A search was made for the pressure that brought the mean nearest-neighbour distance of Mn2Fe2CoNi3 (P4mm) to 2.358 Å, within 0.003 Å, using calculations with PBEsol in VASP. Only the settings 0, 5, 10 and 20 GPa were accessible to the calculations.

At 0 GPa, the initial calculation yielded 2.419 Å. The current value was too high, and because pressure usually brings the atoms closer together, the search turned to the side this implied. At 5 GPa the result was 2.402 Å. A linear estimate from the last two runs placed the target near 17.9 GPa. The run was made at the closest available setting, 20 GPa, and gave 2.358 Å. This value satisfied the tolerance set for the target, and the search finished after three runs in total.